Target: a volume per atom of 13.463 Å³ for Pd2Si (P-62m), within 0.007 Å³. The biaxial strain in the (0001) plane is varied, and each run is calculated with LDA in the unnamed code. Results can be obtained for -3, -2, -1 and 0 %, but not for intermediate or other settings.

A first run at −1 % gives 13.514 Å³.

As the value is too high and stretching a crystal usually gives it more volume, the next run uses −2 %. The result is 13.464 Å³. This is within tolerance of the target, 13.463 Å³, and the search ends after two runs.